CuAuSn2 (P-3m1): setting the volume per atom by strain along [0001] under uniaxial stress

At which strain along [0001] under uniaxial stress does CuAuSn2 (P-3m1) reach a volume per atom of 19.907 Å³, to within 0.030 Å³? This is settled by LDA calculations run in VASP. Runs can be done at -3, -1.5, 0, +1.5 and +3 % only.

Starting point 0 % yields 19.791 Å³.
With the value too low and the fact that stretching a crystal usually gives it more volume, +1.5 % is the next setting to run. It yields 19.915 Å³.
That is within tolerance, so the search stops here.